At which strain along [010] under uniaxial stress does the volume per atom of TiTa3C4 (Pmmm) come to 11.237 Å³, within 0.020 Å³? PBE calculations in VASP were used to find out. The available runs covered -1.5, 0, +1.5 and +3 %, and nothing in between or beyond.

Run one was done at 0 % and gave 10.991 Å³. Because stretching a crystal usually gives it more volume, and because the value so far was too low, the search continued with +1.5 %. This run gave 11.113 Å³. A straight-line estimate through the last two results gave roughly +3.0 %. Rounded to the nearest available setting, +3 %, this yielded 11.237 Å³. That value lay within the tolerance, and the search was closed.